We run VASP with PBE+D3(BJ) at several values of the biaxial strain in the (0001) plane until the effective electron mass of WMo3Se5S3 (P3m1) lies within 0.01 mₑ of 0.78 mₑ. Runs are possible only at 0, +0.8, +1.6 and +2.4 %, and the search therefore stays within this set.

We begin with a run at 0 %. It gives 0.64 mₑ. The value from the first run is too low. That run used an extreme setting, so the search moves to the one side left open and tries +0.8 %. The result is 0.68 mₑ.

A straight line through the last two runs reaches the target at about +2.80 %. The nearest available setting is +2.4 %, and it gives 0.77 mₑ. The result meets the target of 0.78 mₑ within the tolerance, so the search stops here.